### Search over number of layers for the density of states near the Fermi level of CrTe2 (P-3m1)

Goal: find the number of layers at which the density of states near the Fermi level of CrTe2 (P-3m1) reaches 0.602 states/eV per atom, within 0.003 states/eV per atom. Calculated with LDA in FLEUR MaX-R8.1. Crystal structures: relaxed with rev-vdW-DF2 first. The values here were calculated on those. The available settings are 1, 2, 3 and 4 layers. Nothing in between can be run.

Started at 2 layers. Result: 0.683 states/eV per atom.

Value too high so far. Direction unknown, so tried 4 layers. Got 0.600 states/eV per atom. This meets the target of 0.602 states/eV per atom. Done after two runs.